## Locating the biaxial strain in the (0001) plane at which MgCdTe2 (P3m1) attains a prescribed maximum zone-centre phonon frequency without LO shift

For MgCdTe2 (P3m1), the aim is to find the biaxial strain in the (0001) plane at which the maximum zone-centre phonon frequency without LO shift comes to 244.6 cm⁻¹ within 0.7 cm⁻¹. Calculations with PBEsol, carried out in VASP, settle the matter. The search is confined to the settings -1.6, -0.8, 0, +0.8 and +1.6 %, since these are the only ones at which a run can be made.

The first run, at −1.6 %, gives 252.7 cm⁻¹. The search began at an end of the available settings, where the result proved too high. With every remaining option on the opposite side, the natural next step was 0 %, and it produced 245.1 cm⁻¹. This meets the target 244.6 cm⁻¹ within the tolerance, which concludes the search after two runs.